This entry records a search among 16 crystals of space group R3m for one with an elastic constant C13 of 86.1 GPa, within 3.0 GPa. Candidates are calculated one after another with PET-MAD-S 1.6, using UPET.

Previously calculated values of the volume per atom are as follows for each candidate.

```
candidate    volume per atom (Å³)
AlInP2                      23.03
InAlN2                      12.89
Ge2SnN4                     11.02
Ga4InSb4As                  28.87
CuGeAsS                     20.23
Al3Ga4As4N3                 17.36
Sn2Pb3SeS4                  26.52
MgSnTeC                     24.73
Tl3SbTe3                    37.24
VGe2Sb                      19.75
Hg2NF                       19.31
Al3Ga2As3P2                 21.86
Ge2Sn3PbC2                  22.61
Ga4InAs3P2                  22.87
In5As2P3                    26.77
BaSnNCl                     25.38
```

For crystals of space group R3m, previous results suggest that the elastic constant C13 is mostly lower when the volume per atom is larger, and the candidates are chosen with this in mind.

AlInP2 is tried first and gives 38.6 GPa.

The value is below the target. The next candidate has a smaller volume per atom: InAlN2, at 12.89 Å³, which gives 86.5 GPa.

This is the crystal that matches 86.1 GPa, so the search finishes here.